## Screening films that contain gallium for a target surface energy

Question: which of 12 films that contain gallium has a surface energy of 1.38 J/m², within 0.04 J/m²? The surface energy is calculated with MACE-MPA-0+D3(BJ) in MACE, one candidate at a time.

Earlier calculations give the mean nearest-neighbour distance of each candidate:

```
candidate,crystal structure,film,mean nearest-neighbour distance (Å)
Al2Ga2GeO8(001),C2/m,7.6 Å,1.82
LaGaO3(11-20),R-3c,5.5 Å,2.01
Ga2InAs2P(100),Imm2,4.0 Å,2.41
AlGaInAs3(11-20),P3m1,6.3 Å,2.47
Al3GaIn2N6(10-10),P31m,14.8 Å,1.92
Al5GaAs4P2(010),Cm,18.0 Å,2.38
Ga2InSbAs2(11-20),P3m1,6.4 Å,2.51
GaInP2(100),Pmn2_1,8.0 Å,2.39
LuGaO3(11-20),R3c,5.4 Å,1.96
Sr2GaSbO6(100),I4/m,8.3 Å,2.04
Al2GaN3(010),Imm2,9.4 Å,1.86
Sr2TaGaO6(100),I4/m,11.1 Å,2.04
```

The choice is guided by earlier results for films that contain gallium: a larger mean nearest-neighbour distance has mostly come with a lower surface energy.

Starting with Al2GaN3(010), the calculated surface energy is 2.59 J/m². The result is too high. Next comes Ga2InAs2P(100), whose mean nearest-neighbour distance is larger (2.41 Å). It gives 0.71 J/m². Since the result falls short of the target, the next candidate is chosen with a smaller mean nearest-neighbour distance. This is Sr2GaSbO6(100), with a mean nearest-neighbour distance of 2.04 Å, and its calculation yields 1.38 J/m². This crystal fits the target, so the search stops here.